Determination of the share of Si replaced by Sn that gives WSi2 (P6_222) a prescribed distance to the site's neighbours

Calculations with MACE-MPA-0 in MACE 0.3.16 are used to find the share of Si replaced by Sn at which the distance to the site's neighbours of WSi2 (P6_222) comes to 2.7014 Å, allowing a deviation of 0.0020 Å. Calculations can be performed only at the following settings: 0, 2.78, 5.56 and 16.67 %.

The first run, at 5.56 %, gives 2.7081 Å.

Being too high, this value calls for a second run, since the direction of change cannot be inferred from one result. At 16.67 % the value is 2.7142 Å.

Since the result departed further from the target, the setting is moved the other way, to 0 %, which yields 2.6186 Å.

With the target between the values found at 0 % and 5.56 %, the search continues at 2.78 %, which gives 2.7020 Å.

The result is thus close enough to the target, and the search is complete after four runs.

An interpolation between the runs places the exact value of 2.7014 Å at approximately 2.76 %.